**Locating a target ionisation energy within films with (110) faces**

Using CP2K 2026.2 and PBE, the ionisation energy is calculated for candidates from a set of 8 films with (110) faces, one at a time, until a value within 0.10 eV of 5.75 eV is found. Structural relaxation was performed separately, with LDA.

The candidates and their band gap, as obtained in earlier calculations:

```
candidate       crystal structure                    film  band gap (eV)
GaSb(110)             zinc blende                  17.1 Å           0.50
ZrO2(110)                I4_1/amd                   7.0 Å           3.39
InSb(110)             zinc blende                   9.1 Å           0.75
YScAl2N4(110)                   –   8 Å, Y at the surface           0.30
BaS(110)                rock salt                   4.4 Å           2.53
LuScAl2N4(110)                  –  8 Å, Lu at the surface           0.66
GaCuSe2(110)                I-42d                   7.8 Å           1.21
IrSbS(110)                 Pmn2_1                  12.1 Å           0.37
```

In earlier results for films with (110) faces, crystals with a larger band gap mostly also had a higher ionisation energy, and this is used to direct the search. Candidate 1: YScAl2N4(110). Calculated ionisation energy: 1.80 eV. The value is too low. ZrO2(110), with its larger band gap of 3.39 eV, is calculated next and yields 5.77 eV. The search is complete: the crystal sought has been identified after two runs.